Finding a wanted volume per atom among crystals that contain manganese

Which of 13 crystals that contain manganese has a volume per atom of 15.2 Å³, within 0.4 Å³? The volume per atom is calculated one candidate at a time with PBEsol in VASP.

The table below gives the known mean atomic mass for each candidate.

| candidate | mean atomic mass (u) |
|---|---|
| Mn2FePd3 (Cmmm) | 80.83 |
| Mg2Mn3AlTe8 (R-3m) | 90.09 |
| LaMn4Al8 (I4/mmm) | 44.19 |
| Mn2Au3Rh3 (P-4m2) | 126.19 |
| MnCoAs4 (P2/m) | 68.93 |
| Mn3InN (Pm-3m) | 58.73 |
| MnFe3Ni2Pt2 (Amm2) | 91.25 |
| MnCoB2 (Pmn2_1) | 33.87 |
| MnCO3 (R-3c) | 22.99 |
| MnCoAg2O4 (I-4m2) | 49.20 |
| MnCoB2 (P2_1/m) | 33.87 |
| MnAlInNi (P4/mmm) | 63.86 |
| MnAl2FeSn2 (P-4m2) | 67.03 |

Among crystals that contain manganese, earlier results link a higher mean atomic mass to a larger volume per atom in most cases. We use this to choose.

Mg2Mn3AlTe8 is calculated first. The volume per atom is 27.6 Å³.

To bring the value down, a crystal with a lower mean atomic mass is chosen. This is MnCO3 (22.99 u), which gives 10.0 Å³.

A straight line through the last two results puts the target at a mean atomic mass of about 42.81 u. Of those left, LaMn4Al8 is nearest, with 44.19 u. It gives 15.4 Å³.

This meets the target of 15.2 Å³. The search ends here.